At what pressure does MnAu2 (I4/mmm) have a maximum atomic spin moment of 3.83 μB, within 0.01 μB? This is determined by calculation, using PBE in VASP. Calculations can only be run at the following settings: 0, 5, 10 and 15 GPa.

Starting at 0 GPa, the value obtained is 3.88 μB. Because the first setting was at the edge of the range and its value was too high, the remaining settings all lie in one direction. 10 GPa follows and returns 3.79 μB. A straight line through the last two runs suggests 5.6 GPa. The nearest setting that can be used is 5 GPa, giving 3.83 μB. That is close enough to the target, and the search stops at this point.